Screening crystals that contain lithium for a chosen Young's modulus

Which of 8 crystals that contain lithium reaches a Young's modulus of 179.5 GPa, within 6.0 GPa? Each candidate is calculated in turn with LDA in the unnamed code.

The following table gives, for each candidate, the formation energy obtained in earlier calculations.

| candidate | formation energy (eV/atom) |
|---|---|
| Li3PSe4 (I-42m) | -0.761 |
| Li3PSe2S2 (Fmm2) | -0.896 |
| Na2Li2Ta3NbO12 (R3) | -2.933 |
| NaLiTaNbO6 (R3) | -2.899 |
| Li3PSe3S (Cm) | -0.830 |
| Li8TiO6 (P6_3cm) | -2.428 |
| LiAg (P4/mmm) | -0.220 |
| Na2Li2TaNb3O12 (R3) | -2.865 |

Since earlier results for crystals that contain lithium mostly pair a higher formation energy with a lower Young's modulus, the search is steered accordingly.

The first candidate is Li3PSe3S, with a Young's modulus of 27.6 GPa. Since the result is too low, NaLiTaNbO6 is taken next, with its lower formation energy of -2.899 eV/atom. It gives 188.6 GPa. A straight line through the last two results puts the target at a formation energy of about -2.782 eV/atom. Of the crystals left, Na2Li2TaNb3O12 comes nearest, at -2.865 eV/atom, and gives 177.8 GPa. This crystal is therefore the one sought, found after three runs.